# Target Fermi velocity for Cr2GaCo (Heusler), varying the pressure

Target: a Fermi velocity of 1.905 ×10⁵ m/s for Cr2GaCo (Heusler), within 0.006 ×10⁵ m/s, to be reached by adjusting the pressure. Runs use PBE in Quantum ESPRESSO 7.5. We can run at 0, 1.5, 3, 4.5 and 6 GPa, nothing in between.

A first calculation at 0 GPa yields 1.777 ×10⁵ m/s. First run at an end of the range: too low. Remaining settings all lie on one side, and 3 GPa is next, with 1.844 ×10⁵ m/s. A linear estimate from the last two runs points to about 5.7 GPa. The closest available setting, 6 GPa, gives 1.904 ×10⁵ m/s. Target reached within the tolerance after three runs, so no further runs are needed.